The strain along [11-20] under uniaxial stress at which WMo3S8 (P-6m2) reaches a target volume per atom

We look for the strain along [11-20] under uniaxial stress that brings the volume per atom of WMo3S8 (P-6m2) to 17.18 Å³ within 0.02 Å³, using PBE+D3(BJ) in VASP. Only -1.5, -0.75, 0, +0.75 and +1.5 % are available as settings for the runs.

The search begins at 0 %, which gives 17.30 Å³. The current result is too high. We use the fact that stretching a crystal usually gives it more volume and choose -1.5 % as the next setting. This run gives 17.13 Å³. The last two runs, joined by a straight line, reach the target near -1.06 %. The run at -0.75 %, the nearest setting, returns 17.22 Å³. The search ends without a match. Settings -1.5 % and -0.75 % lie next to each other and enclose the target 17.18 Å³, yet both miss the tolerance. We report -0.75 % as the closest, at 17.22 Å³, and estimate by linear interpolation that the target corresponds to about -1.08 %.